**Locating a chosen maximum zone-centre phonon frequency without LO shift among crystals of space group P3m1**

Which of 14 crystals of space group P3m1 has a maximum zone-centre phonon frequency without LO shift of 220 cm⁻¹, within 20 cm⁻¹? To find out, the maximum zone-centre phonon frequency without LO shift is calculated with MACE-MPA-0 in MACE for one candidate at a time.

For every candidate the mean nearest-neighbour distance is already known from earlier calculations. The table below collects these values.

```
candidate    mean nearest-neighbour distance (Å)
Al2GaP3                                    2.378
ZnGeN2                                     1.899
YAlAs2                                     2.545
Al5Ga5As2C6                                2.064
HfGeSnC                                    2.271
Ni3PtRu3Ge4                                2.435
Al3Sb3As4N2                                2.349
MgZn2CdTe4                                 2.748
Al5InPN5                                   1.936
Al2GaBN4                                   1.777
CoNi2Pt3Si3                                2.325
InCu3Au3Sn5                                2.703
Pb6Te2Se3S                                 3.136
MgZn2CdS4                                  2.407
```

In the search that follows, one guide is the trend seen earlier for crystals of space group P3m1: where the mean nearest-neighbour distance is larger, the maximum zone-centre phonon frequency without LO shift is mostly lower.

A first calculation, for Al2GaBN4, yields a maximum zone-centre phonon frequency without LO shift of 1022 cm⁻¹. Since the value exceeds the target, the search moves to Pb6Te2Se3S, whose mean nearest-neighbour distance of 3.136 Å is larger. Its result is 212 cm⁻¹. Since this falls within the tolerance, the search is complete and this crystal is the answer.